For Cu2GePbS4 (I-4), the biaxial strain in the (001) plane is sought at which the minimum direct gap comes to 0.953 eV, with a tolerance of 0.008 eV. Each run uses PBEsol as implemented in the unnamed plane-wave code. The available runs are restricted to the settings -2.4, -1.2, 0, +1.2 and +2.4 %.

The initial run is made at +1.2 % and gives 0.835 eV.

As the value is too low and its dependence on the setting is not yet known, the next run is placed at -1.2 %. It gives 0.937 eV.

The direction of the last step was correct, but the target was not reached. Continuing to -2.4 % gives 0.977 eV.

No available setting reproduces the target of 0.953 eV within the tolerance. It lies between the results for the neighbouring settings -2.4 % and -1.2 %, of which -1.2 % is closer, with 0.937 eV. Linear interpolation between the two gives about -1.7 %.